The aim here is to find the biaxial strain in the (0001) plane that gives ScInN2 (R-3m) an electronic permittivity of 7.956 within 0.009. All calculations were done with r2SCAN in the unnamed plane-wave code. All calculations used structures that had previously been relaxed with PBEsol. Only -2.4, -1.6, -0.8 and 0 % can be used as settings.

Starting at 0 %, I obtain 8.079. First run: an extreme setting, and the value is too high. There is nothing further out in that direction, so the search moves the other way. -1.6 % gives 7.953. This is within the tolerance of the target, so I stopped the search here. An interpolation between the runs places exactly 7.956 at about -1.562 %.